The aim is to find the biaxial strain in its plane at which the mean nearest-neighbour distance of Re2Se3S (single layer) reaches 2.420 Å, within 0.001 Å. Calculations with PBEsol in GPAW 26.7.0 answer this. Only the settings -1.5, -0.75, 0, +0.75 and +1.5 % were available for the runs.

The starting point is +1.5 %. It gives 2.428 Å. The result so far is too high. It is known that stretching a crystal usually moves its atoms apart. The next run therefore uses 0 %. It gives 2.422 Å.

A straight line through the last two runs reaches the target at about −0.50 %. The nearest available setting is −0.75 %. It gives 2.420 Å. The tolerance is met, and the search stops after three runs.

The following table repeats each run from the text above in sequence.

```
strain (%),mean nearest-neighbour distance (Å)
1.5,2.428
0,2.422
-0.75,2.420
```